Target: a volume per atom of 19.4 Å³, within 0.9 Å³, among 14 crystals of space group P6/mmm. Candidates were calculated one by one with PBE in VASP 6.6.1.

Known values of the mean atomic mass for the candidates are as follows.

| candidate | mean atomic mass (u) |
|---|---|
| Sb5O | 104.1 |
| Ir4Mo | 173.0 |
| HfB4 | 44.3 |
| Ta2Se5 | 108.1 |
| ZnCl4 | 41.4 |
| Be2Sb | 46.6 |
| Rh2I | 110.9 |
| Nb5N | 79.8 |
| HgH5 | 34.3 |
| MgH4 | 5.7 |
| VSi2 | 35.7 |
| ScH3Br2 | 34.6 |
| CaRu7 | 93.4 |
| TiTa | 114.4 |

Earlier results for crystals of space group P6/mmm suggest that the volume per atom is mostly larger where the mean atomic mass is higher, and the search uses this as a guide.

The first candidate is VSi2, with a volume per atom of 13.1 Å³. Too low. A higher mean atomic mass should help, so Be2Sb (46.6 u) comes next, giving 14.5 Å³. Linearly, the target should lie at a mean atomic mass of about 84.7 u. The nearest remaining crystal is Nb5N (79.8 u), which gives 19.0 Å³. This meets the target of 19.4 Å³, so it is the crystal in question.